**Setting the work function of ZrNbCN (R3m) by adjustment of thickness of a film with (11-20) faces**

The objective is a work function of 3.561 eV for ZrNbCN (R3m), to within 0.010 eV, by adjusting the thickness of a film with (11-20) faces. Each run is a PBEsol calculation in VASP 6.6.1. Only the following settings can be evaluated: 4.8, 6.4, 8 and 9.6 Å.

The search begins at 9.6 Å, which gives 3.270 eV. The opening run was placed at the end of the range and returned a value below the target. This leaves candidate settings on one side only. The run at 6.4 Å follows and yields 3.483 eV. Moving in the same direction, a run is made at 4.8 Å, since the previous step fell short. It gives 3.568 eV. This satisfies the tolerance, and the search is concluded.